A worked example: share of Ac replaced by Cs and the lattice parameter a of Ac (fcc)

For Ac (fcc), we look for the share of Ac replaced by Cs that gives a lattice parameter a of 5.745 Å (within 0.003 Å). Calculations with r2SCAN in VASP 6.6.1 will tell us. The answer must come from the settings we can actually run. Those are 0, 3.7, 6.25 and 12.5 %, and only those.

We start at 3.7 %. The result is 5.729 Å. That is too low. One run does not tell us which way to go. So we make a second run, at 12.5 %. It gives 5.763 Å. Fit a straight line to the last two points. The target falls at roughly 7.8 %. So we run at 6.25 %, the nearest setting. We get 5.745 Å. The search ends here. 5.745 Å at 6.25 % meets the target of 5.745 Å.